Finding the shear strain between [001] and [110] that gives BAs (zinc blende) a target minimum direct gap

At what shear strain between [001] and [110] does the minimum direct gap of BAs (zinc blende) come to 4.60 eV, within 0.02 eV? To find out, we ran PBE0@PBE calculations in GPAW at several settings. These calculations start from structures that had already been relaxed with PBEsol. Runs are only possible at the following settings: 0, +1.12, +2.25 and +3.38 %.

The first run, at 0 %, gives 4.73 eV.

Since the extreme setting we began with gave a value that was too high, the search could only proceed in one direction. Running +1.12 % next gave 4.59 eV. This meets the tolerance, and the search is finished.